Minimum direct gap among crystals that contain silicon

The task is to find, among 12 crystals that contain silicon, a crystal whose minimum direct gap is 0.51 eV to within 0.10 eV. The minimum direct gap is computed with PBEsol in VASP, one crystal after another.

Earlier calculations give the mean nearest-neighbour distance of each candidate, as listed in the table below.

\begin{tabular}{lrr}
\hline
candidate & structure & mean nearest-neighbour distance (Å) \\
\hline
Na2Zn2SiSe & P4mm & 2.67 \\
Si2Bi2O7 & Fd-3m & 1.94 \\
Sr2SiCN4 & C2/m & 1.70 \\
ZnCdSi2O6 & Cm & 1.83 \\
YNbSiGeO8 & I-4m2 & 1.77 \\
Mg2SiGeN4 & Pc & 1.86 \\
Cd3SiGe2N6 & C2/m & 2.08 \\
Si2GeSnO8 & P3 & 1.68 \\
Si2SnPbO8 & Pm & 1.88 \\
Zr5SiN8 & R-3m & 2.04 \\
Zr2SiGeO8 & P3 & 1.73 \\
Si5SnC6 & Pm & 1.90 \\
\hline
\end{tabular}

Previous results for crystals that contain silicon indicate that the minimum direct gap is mostly smaller when the mean nearest-neighbour distance is larger. That helps us choose among the candidates.

1. The first candidate is Zr2SiGeO8, and its minimum direct gap comes out as 4.72 eV.
2. That is too high, so the next candidate has a larger mean nearest-neighbour distance: Na2Zn2SiSe, with 2.67 Å. It gives 0.38 eV.
3. The result is below target, so Cd3SiGe2N6, with a smaller mean nearest-neighbour distance of 2.08 Å, is next. It gives 1.34 eV.

After three runs, we can close the search without a hit. The results and the guiding rule place the wanted mean nearest-neighbour distance between 2.08 Å and 2.67 Å, and no remaining candidate lies there. The nearest value we found belongs to Na2Zn2SiSe, with 0.38 eV.